Among 11 crystals of space group Cm, we looked for one with a minimum direct gap of 0.73 eV, within 0.07 eV. The minimum direct gap was calculated with LDA in SIESTA, candidate by candidate. The crystal structures had been relaxed with r2SCAN before these calculations. For each candidate, the mean atomic mass was known in advance. The table gives it.

| candidate | mean atomic mass (u) |
|---|---|
| Sc3AlGa2N6 | 32.11 |
| Ge2SnTe2Se | 99.69 |
| BaSrP2O6 | 38.29 |
| Al3InS6 | 38.81 |
| Cd5HgS6 | 79.58 |
| Ge2PbTe2Se | 114.44 |
| Y2Sc3Al3N8 | 31.61 |
| Y2AlIn3N6 | 52.77 |
| Al3InSe6 | 66.96 |
| Si3Ge11 | 63.08 |
| Y2Al3BN6 | 29.47 |

Earlier results for crystals of space group Cm showed a pattern. Those with a higher mean atomic mass mostly had a smaller minimum direct gap. This guided the choice.

First came Ge2PbTe2Se. Its minimum direct gap was 0.64 eV.

Too low. The next candidate needed a lower mean atomic mass. Ge2SnTe2Se had 99.69 u and gave 0.43 eV.

Ge2SnTe2Se moved the result away from the target, contrary to the rule. Other things besides mean atomic mass mattered. The search went on. Since the result is below the target, the next candidate should have a lower mean atomic mass. We pick Cd5HgS6 (79.58 u), which gives 0.70 eV.

This crystal met the target of 0.73 eV. The search ended.